We look for the biaxial strain in the (0001) plane at which the strain normal to the plane of MgTe (wurtzite) equals -1.3 %, allowing a tolerance of 0.1 %. The answer comes from calculations with PBE in GPAW. Calculations are available only at the following settings: -1.5, -0.75, +0.75 and +1.5 %.

The search starts at +0.75 %, and the value there is -0.6 %. Because a crystal that is stretched in a plane usually gets thinner across it, a result that is too high tells us which side to search on. The next run uses +1.5 % and gives -1.3 %. The value is within the tolerance, which completes the search after two runs.